At what biaxial strain in the (11-20) plane does the band gap of Si2GeN4 (R3m) reach 2.074 eV, to within 0.030 eV? We answer this with calculations using LDA in VASP 6.6.1. The calculations can be carried out only at the following settings: 0, +1.2, +2.4 and +3.6 %.

The opening run is made at 0 %, and it returns 2.563 eV. The opening run, at an extreme setting, gave too high a value. That leaves settings on a single side. Next is +1.2 %, with a result of 2.467 eV. The direction was correct but the distance too small, so +3.6 % comes next, giving 2.063 eV. We are within the tolerance, so the search is complete.